## A screen of crystals that contain cadmium for a chosen formation energy

We search 13 crystals that contain cadmium for one with a formation energy of -0.48 eV/atom to within 0.09 eV/atom. Candidates are calculated one after another using LAK in VASP.

For each candidate, the mean nearest-neighbour distance from earlier calculations is given in the table below.

| candidate | structure | mean nearest-neighbour distance (Å) |
|---|---|---|
| Mg2Cd2TeSe3 | Cm | 2.64 |
| CdSiAs2 | I-42d | 2.47 |
| Mg3CdO4 | P-4m2 | 2.01 |
| CdPb5Te6 | C2/m | 3.24 |
| Ti2CdN2 | P4mm | 2.08 |
| ZrCdN2 | R-3m | 2.32 |
| CdHgSeS | Pmm2 | 2.63 |
| Sr4MgCdSi4O14 | P-4 | 1.81 |
| AlGaCdSe4 | I-4 | 2.46 |
| Cd4SiSnO8 | P2/m | 2.05 |
| BaCdC2O6 | R-3m | 1.56 |
| ZrCd | P4/nmm | 3.13 |
| CdHg2Se3 | Cmc2_1 | 2.71 |

The choice of the next candidate follows a tendency seen in earlier results for crystals that contain cadmium, where a larger mean nearest-neighbour distance mostly goes with a higher formation energy. The search begins with BaCdC2O6. Its formation energy is -2.04 eV/atom. With the result below the target, we continue with ZrCdN2, whose mean nearest-neighbour distance is larger at 2.32 Å. It gives -0.90 eV/atom. A straight line through the last two results puts the target at a mean nearest-neighbour distance of about 2.60 Å. Of the crystals left, CdHgSeS comes nearest, with 2.63 Å, and gives -0.47 eV/atom. This crystal matches the target of -0.48 eV/atom within the tolerance and is the one that was looked for.